This entry records the search for a crystal, among 12 crystals with the zinc-blende structure, with a lattice parameter a of 4.86 Å, within 0.06 Å. The lattice parameter a is calculated with CHGNet 0.3.0 in the chgnet package, one candidate at a time. Each candidate is listed below with its previously known mean atomic mass.

```
candidate  mean atomic mass (u)
InN                          64
ZnO                          41
GeSn                         96
ZnSe                         72
ZnTe                         96
InSb                        118
TaGe                        127
BeS                          21
GaN                          42
ZnS                          49
MgS                          28
CdS                          72
```

In earlier results for crystals with the zinc-blende structure, those with a higher mean atomic mass have, for the most part, a larger lattice parameter a. The selection of candidates takes this into account.

1. The search begins with CdS, for which the calculated lattice parameter a is 5.94 Å.
2. Too high, so BeS is tried next, with a lower mean atomic mass of 21 u. Its result is 4.88 Å.

With this result inside the tolerance, the crystal sought has been found after two runs.